Which of 12 crystals of space group P4/m has a lattice parameter a of 5.764 Å, within 0.090 Å? We calculate the lattice parameter a with PBE in the unnamed plane-wave code, one candidate at a time. We already know the mean atomic mass of all candidates. They are listed below.

\begin{tabular}{lr}
\hline
candidate & mean atomic mass (u) \\
\hline
GaCd4Ni5 & 81.28 \\
La4InGe4Sn & 107.97 \\
TaNbAg2O6 & 58.56 \\
Ga3W2 & 115.37 \\
Li4GaNi5 & 39.09 \\
Sr4Zr3SnO12 & 46.74 \\
Al5CoNi4 & 42.86 \\
Rb4BrClF2 & 61.90 \\
Ta2Ga3 & 114.21 \\
Li2TaNbO6 & 38.37 \\
La4InSnPb4 & 161.80 \\
GaNi5Hg4 & 116.55 \\
\hline
\end{tabular}

Earlier results for crystals of space group P4/m show that those with a higher mean atomic mass mostly have a larger lattice parameter a. We use this to guide the choice.

First we calculate Ta2Ga3 and obtain 6.389 Å. We need a lower result, which points to a lower mean atomic mass. GaCd4Ni5, with 81.28 u, gives 7.103 Å. The result for GaCd4Ni5 is further off, although the rule of thumb said otherwise. This shows that the mean atomic mass does not tell the whole story. We go on. We need a lower result, which points to a lower mean atomic mass. Li2TaNbO6, with 38.37 u, gives 5.420 Å. Fitting a straight line through the last two results, the target lies near a mean atomic mass of 47.14 u. So we try Sr4Zr3SnO12, with a mean atomic mass of 46.74 u, and obtain 5.796 Å. We are within the tolerance now, so the search stops here with this crystal after four runs.